We look for the biaxial strain in its plane at which WMoTe2S2 (single layer) has an effective electron mass of 0.392 mₑ. A difference of 0.005 mₑ is allowed. The runs use r2SCAN in VASP. Only a fixed set of settings can be used. These are 0, +1.2, +2.4 and +4.8 %.

The first setting is 0 %. It gives 0.456 mₑ.

We started at an extreme setting. The value there is too high. This leaves settings on one side only. Next comes +2.4 %, with a result of 0.391 mₑ.

This meets the target. The search is over after two runs.